Tuning the uniaxial stress of Sb2Te (P-3m1) through the strain along [11-20] under uniaxial stress

The aim of this part of the work was to locate the strain along [11-20] under uniaxial stress for which the uniaxial stress of Sb2Te (P-3m1) equals −0.642 GPa within a tolerance of 0.200 GPa. The calculations were carried out with r2SCAN+D3(BJ) in the unnamed plane-wave code. Since runs are possible only at -3, -1.5, +1.5 and +3 %, the answer is restricted to these values.

Starting at +3 %, we obtain 1.583 GPa. It is known that more stretching needs more tensile stress. As the current result was too high, this pointed to +1.5 % as the next setting, and the run there gave 0.770 GPa.

A straight line through the last two results reaches the target at about −1.1 %. The nearest available setting is −1.5 %, which gives −0.749 GPa. This value lies within the tolerance, so the search was complete after three runs.